### A crystal with a set formation energy, sought among crystals of space group Pm

The 10 candidates are crystals of space group Pm, and the aim is a formation energy of -0.815 eV/atom within 0.090 eV/atom. Calculations use PBE in VASP 6.6.1, one candidate per run.

The candidates and their volume per atom, taken from earlier calculations:

```
candidate     volume per atom (Å³)
BaSr7Zn4S12                  24.48
Al3In3Co2Cu2                 16.54
HfTa2WSi4                    15.62
SrZrSnPbO6                   14.48
GeSn4Pb3                     37.60
Al6SbAs2P3                   23.12
AlGa4In3As8                  25.85
In4B2AsP5                    21.09
ZrHfSiGeO8                   10.87
CrW2TeO12                    13.72
```

Previous results for crystals of space group Pm indicate that a larger volume per atom mostly comes with a higher formation energy. Candidates were chosen with this in mind.

1. In4B2AsP5 is calculated first. Its formation energy comes out as -0.001 eV/atom.
2. To bring the result down, SrZrSnPbO6 is calculated next, with a smaller volume per atom of 14.48 Å³. It gives -2.342 eV/atom.
3. A straight line through the last two results puts the target at a volume per atom of about 18.79 Å³. Of those left, Al3In3Co2Cu2 comes nearest (16.54 Å³) and gives -0.146 eV/atom.
4. From a straight line through the two latest results, a volume per atom of about 15.91 Å³ is expected to meet the target. HfTa2WSi4, with 15.62 Å³, is nearest among the remaining ones. Result: -0.379 eV/atom.

The search is closed with no result. The results and the guiding rule place the volume per atom of the wanted crystal between 14.48 Å³ and 15.62 Å³. None of the candidates not yet tried has a volume per atom in that range. The closest was HfTa2WSi4, with -0.379 eV/atom.